# Matching the lattice parameter a of Si2C (C2/m) to a target value through the share of Si replaced by As

Calculations with PBE in VASP 6.6.1 are used to find the share of Si replaced by As at which Si2C (C2/m) has a lattice parameter a of 11.3314 Å, to within 0.0060 Å. No settings other than 0, 4.17, 6.25 and 12.5 % were considered in the runs.

A first run at 12.5 % gives 11.4069 Å.
The first run was made at the extreme setting and gave a value that is too high, so only settings on one side remain. The next run, at 4.17 %, gives 11.3090 Å.
The target is estimated at about 6.1 % by a straight line through the last two points. A run at 6.25 %, the nearest available setting, gives 11.3313 Å.
This is within the tolerance, and the search is ended.